Our task is to find the biaxial strain in the (0001) plane at which Ge (P6_3/mmc) has a mean nearest-neighbour distance of 2.441 Å, within 0.001 Å. Calculations with LDA, run in CP2K, will answer it. The choice is restricted to 0, +1.2, +2.4 and +3.6 %, since these are the only settings at which a run can be made.

We begin at 0 % and obtain 2.416 Å. So far the value is too low. Physics gives a clear hint here: stretching a crystal usually moves its atoms apart. Following that hint, we move to +2.4 % and obtain 2.441 Å. The search is finished, since this value is close enough to 2.441 Å. It took two runs.